To find the biaxial strain in the (111) plane at which PbSe (rock salt) attains a density of 7.86 g/cm³, within 0.02 g/cm³, we performed a series of PBE calculations with GPAW 26.7.0. Since runs are possible only at -2, -1, 0, +1 and +2 %, the answer is restricted to these values.

Starting at 0 %, we obtain 7.94 g/cm³. It is known that stretching a crystal usually lowers its density. As the current result was too high, this pointed to +2 % as the next setting, and the run there gave 7.79 g/cm³. A straight line through the last two results reaches the target at about +1.1 %. The nearest available setting is +1 %, which gives 7.87 g/cm³. This is close enough to the target of 7.86 g/cm³ to fall within the tolerance, which ended the search.

A complete record of the runs discussed above is given in the table that follows, in the order of their execution.

```
strain (%),density (g/cm³)
0,7.94
2,7.79
1,7.87
```